**Target ionisation energy in films with (100) faces**

Goal: find, among 10 films with (100) faces, a crystal whose ionisation energy is within 0.04 eV of 6.27 eV. The ionisation energy of each candidate is calculated separately with r2SCAN in GPAW 26.7.0. Crystal structures were taken from earlier PBEsol relaxations. Values of band gap from earlier calculations are available for all candidates and are shown in the following table.

\begin{tabular}{lrrr}
\hline
candidate & crystal structure & film & band gap (eV) \\
\hline
Ga3As2P(100) & Imm2 & 7.9 Å & 1.341 \\
ZrO2(100) & – & 7 Å, O at the surface & 3.960 \\
LiGaS2(100) & Pmn2\_1 & 17.1 Å & 2.558 \\
Cd4HgTe5(100) & Imm2 & 4.6 Å & 2.176 \\
Al5As4P(100) & Imm2 & 4.0 Å & 2.336 \\
Si2GeC(100) & Pmn2\_1 & 6.7 Å & 0.482 \\
HfTiO4(100) & I-4m2 & 3.9 Å & 4.195 \\
AlGa2AsP2(100) & I-4m2 & 3.9 Å & 2.101 \\
Si5Ge(100) & I-4m2 & 3.9 Å, H-capped & 2.364 \\
GaIn2P3(100) & I-4m2 & 8.1 Å & 1.433 \\
\hline
\end{tabular}

Among films with (100) faces, a larger band gap has mostly gone with a higher ionisation energy in earlier results, and the search uses this as a guide.

1. We start with Cd4HgTe5(100): 5.49 eV.
2. Since the value is below the target, the next candidate has a larger band gap: HfTiO4(100) at 4.195 eV, giving 7.54 eV.
3. A straight line through the last two results puts the target at a band gap of about 2.944 eV. Of the remaining crystals, LiGaS2(100) comes nearest (2.558 eV) and gives 6.27 eV.

With this result the crystal in question is found, after three runs.